Goal: a maximum zone-centre vibration frequency of 221 cm⁻¹ ± 3 cm⁻¹ for LaTe (rock salt), by varying the share of Te replaced by P. Calculations: PBEsol, Quantum ESPRESSO. The available settings are 0, 25, 50, 75 and 100 %, and no others.

Start at 25 %, which gives 178 cm⁻¹.

The value falls short of the target. A second run at 0 %, to find the direction, gives 156 cm⁻¹.

Drawing a straight line through the last two results gives roughly 74 %. The closest setting, 75 %, yields 213 cm⁻¹.

Not far enough yet. Further on, at 100 %, the result is 223 cm⁻¹.

The result is close enough to 221 cm⁻¹, so the search is complete after four runs.

Between the runs, an interpolation puts exactly 221 cm⁻¹ at about 95.0 %.